Among 12 crystals that contain aluminium, a crystal is sought with an effective hole mass of 0.41 mₑ, within a tolerance of 0.03 mₑ. The effective hole mass of each candidate is calculated in turn with LDA, using VASP. The minimum direct gap of each candidate is known from earlier calculations and is listed below.

```
candidate     structure  minimum direct gap (eV)
Al5As4P             I-4                     1.77
VAlO4              Cmcm                     3.12
Al3Ga3As5P         P3m1                     1.03
AlGa6InAs6P2         Cm                     0.59
Al4Se3S            P3m1                     2.09
Al2SbAs            P3m1                     0.44
AlIn2AsP2          Imm2                     1.03
ScAl2GaN4          P3m1                     2.90
Al3In2As3P2         R3m                     0.88
YAlGa2P4             Pm                     1.13
Al3As2P            P3m1                     2.00
Al4Sb2AsP           I-4                     1.11
```

Earlier results for crystals that contain aluminium show that those with a larger minimum direct gap mostly have a larger effective hole mass, and this guides the choice of candidates. The first calculation, for Al3As2P, gives an effective hole mass of 0.31 mₑ. Being too low, this value points to a crystal with a larger minimum direct gap. Al4Se3S, with 2.09 eV, is calculated next and gives 0.42 mₑ. With this value, the crystal meets the target of 0.41 mₑ and the search is complete after two runs.